Using PBEsol calculations in Quantum ESPRESSO 7.5, one crystal at a time, we look among 9 crystals of space group I4_1/a for a longitudinal speed of sound of 5.959 km/s, within 0.100 km/s.

The mean nearest-neighbour distance of every candidate is already known from earlier calculations, and the values are collected in the following table.

```
candidate  mean nearest-neighbour distance (Å)
ZrSiO4                                   1.739
ZrGeO4                                   1.838
SrWO4                                    1.922
BaWO4                                    1.948
BaMoO4                                   1.933
InAsO4                                   1.796
ZrHfO4                                   2.070
HfGeO4                                   1.838
CaTeO4                                   1.944
```

Earlier results for crystals of space group I4_1/a show that mean nearest-neighbour distance and longitudinal speed of sound mostly move in opposite directions, so that a larger mean nearest-neighbour distance tends to go with a smaller value of longitudinal speed of sound. We use this to guide the choice among the candidates.

The first candidate is CaTeO4, and its longitudinal speed of sound comes out as 5.100 km/s. We are below the target and therefore move to a smaller mean nearest-neighbour distance. For SrWO4, at 1.922 Å, we find 4.237 km/s. The result for SrWO4 moved away from the target, against the rule of thumb, so the mean nearest-neighbour distance is not all that counts. We continue the search. We are below the target and therefore move to a smaller mean nearest-neighbour distance. For InAsO4, at 1.796 Å, we find 5.896 km/s. We have therefore found the crystal we were looking for, after three runs in total.